Search of crystals that contain nitrogen for a given mean nearest-neighbour distance

Which of 11 crystals that contain nitrogen has a mean nearest-neighbour distance of 2.2065 Å, within 0.0200 Å? Candidates are calculated one by one with LDA in the unnamed code. Candidates with their known mean atomic mass:

| candidate | structure | mean atomic mass (u) |
|---|---|---|
| Al2PN | R3m | 24.74 |
| AlN | P4_2/mnm | 20.49 |
| ScAl3Ga2N6 | C2/m | 29.12 |
| BN | wurtzite | 12.41 |
| Zr3Hf3C2N2 | Pm | 86.12 |
| In4PN3 | P-43m | 66.53 |
| Ti2InN | P6_3/mmc | 56.14 |
| ZrHf2Ti2N5 | R3m | 61.40 |
| Sc3InN4 | Pm-3m | 38.21 |
| MgGeN2 | R3m | 31.24 |
| HfSi5N8 | I-4 | 30.78 |

Earlier results for crystals that contain nitrogen show that a higher mean atomic mass mostly comes with a larger mean nearest-neighbour distance. This guides the choice of candidate. The first crystal calculated is ZrHf2Ti2N5, with a mean nearest-neighbour distance of 2.1702 Å. This lies below the target. A crystal with a higher mean atomic mass is tried next: In4PN3, at 66.53 u. The result is 2.2112 Å. This crystal is the one the search was looking for.